**Tuning the maximum zone-centre phonon frequency without LO shift of SiO2 (P3_121) by biaxial strain in the (0001) plane**

Task: find the biaxial strain in the (0001) plane at which SiO2 (P3_121) has a maximum zone-centre phonon frequency without LO shift of 1150 cm⁻¹ ± 1 cm⁻¹, using LDA in the unnamed code. Only 0, +1.2, +2.4 and +3.6 % are available as settings for the runs.

Starting point: 0 %, giving 1147 cm⁻¹. An extreme setting was tried first. Its result falls short of the target, which leaves settings on one side only. Next: +2.4 %, with 1153 cm⁻¹. From a straight line through the last two points, the target lies at about +1.2 %. At +1.2 %, the nearest available setting, the run gives 1150 cm⁻¹. The result is close enough to 1150 cm⁻¹, and the search ends here.